Among 9 crystals of four elements, we search for one with a minimum direct gap of 2.105 eV, within 0.060 eV, calculating each candidate in turn with r2SCAN in the unnamed code. Each candidate's formation energy comes from earlier calculations and appears in the table below.

```
candidate   structure  formation energy (eV/atom)
HfTiPb2O6        Pmm2                      -2.645
KLaTi2O6        I-42m                      -3.311
InBi2BrO4      P4/mmm                      -1.474
Ba3Zr2TiO9      P-3m1                      -3.534
BaSrHf2O6        Pmm2                      -3.635
GaIn3Cd2O8       R-3m                      -1.723
GaAuSiSe4         I-4                      -0.443
Zn4AlInO7    P6_3/mmc                      -1.987
SrAlGaSe4      P4/nbm                      -1.353
```

The search draws on a trend in earlier results for crystals of four elements. Those with a higher formation energy mostly show a smaller minimum direct gap. For BaSrHf2O6, the first candidate, the calculation returns 4.454 eV. Too high. We turn to GaAuSiSe4, whose formation energy is higher at -0.443 eV/atom, and obtain 1.580 eV. The last two results, joined by a straight line, suggest a formation energy of about -1.026 eV/atom. Among those left, SrAlGaSe4 (-1.353 eV/atom) fits best. Its result is 2.597 eV. The search rule and the data collected over three runs agree on where to look: a formation energy between -1.353 eV/atom and -0.443 eV/atom. The list of untried candidates, however, holds nothing in that interval, and the search ends there. Of all the crystals tested, SrAlGaSe4 comes closest, with 2.597 eV.